For Al2GaSb3 (P3m1), we look for the thickness of a film with (11-20) faces that gives an ionisation energy of 5.147 eV (within 0.001 eV). Calculations with HSE06 in the unnamed code will tell us. Before these calculations, each structure was relaxed with PBEsol. The answer must come from the settings we can actually run. Those are 4.3, 6.5, 8.7 and 10.9 Å, and only those.

Run one, at 4.3 Å, gives 5.412 eV. The first run sat at the edge of the available settings. Its result was too high, so every remaining candidate lies on one side. We try 8.7 Å and get 5.147 eV. This is close enough to the target of 5.147 eV. We stop here.